The goal is to find the biaxial strain in the (0001) plane that brings the maximum zone-centre phonon frequency without LO shift of Sb2Te2Se (R-3m) to 177.38 cm⁻¹, with a tolerance of 0.40 cm⁻¹. Each run is a PBE+D3(BJ) calculation in VASP 6.6.1. The available runs cover 0, +0.75, +1.5 and +2.25 %, and no other settings.

We start at 0 % and get 179.95 cm⁻¹. With +1.5 %, the next run gives 174.59 cm⁻¹. This is the only direction left, because the first run used the last setting at one end of the range and its value was too high.

A linear estimate based on the last two runs points to about +0.72 %. We take the nearest available setting, +0.75 %, which gives 177.29 cm⁻¹. The result is within the tolerance, and the search is finished after three runs.

All runs so far are summarised below, listed in the order in which they were made.

```
strain (%)  max. phonon at Γ, no LO shift (cm⁻¹)
0                                         179.95
1.5                                       174.59
0.75                                      177.29
```